To find which of 9 crystals of three elements reaches a maximum zone-centre phonon frequency without LO shift of 209.09 cm⁻¹ within 8.00 cm⁻¹, candidates are calculated in turn with PET-OMat-S in UPET.

Each candidate's mean atomic mass, which is already available, is given in the table below.

| candidate | mean atomic mass (u) |
|---|---|
| GaNi4Ge3 (Im-3m) | 65.30 |
| Si6SnC (R3m) | 37.40 |
| Mn3Co3Pt2 (P4mm) | 91.47 |
| Al5Co3Cu4 (Cmm2) | 47.16 |
| Pt2SiGe (Pmma) | 122.72 |
| Ta6GeSn (Pm-3) | 159.63 |
| Sn6SbAs3 (R-3m) | 105.88 |
| AlCuRu (I4mm) | 63.87 |
| MnFe2Co (P3m1) | 56.39 |

The search is guided by a trend seen in earlier results for crystals of three elements, where a higher mean atomic mass mostly comes with a lower maximum zone-centre phonon frequency without LO shift.

1. We begin with Mn3Co3Pt2, for which the calculation gives 252.33 cm⁻¹.
2. The result lies above the target, so the next choice is Pt2SiGe, with a higher mean atomic mass of 122.72 u. This gives 330.57 cm⁻¹.
3. Against the rule of thumb, Pt2SiGe gave a value further from the target. The mean atomic mass alone does not decide the outcome, and the search goes on. As the result exceeds the target, we turn to a crystal with a higher mean atomic mass, namely Ta6GeSn (159.63 u), which yields 209.16 cm⁻¹.

This is the crystal the search was looking for, so no further candidates need to be checked.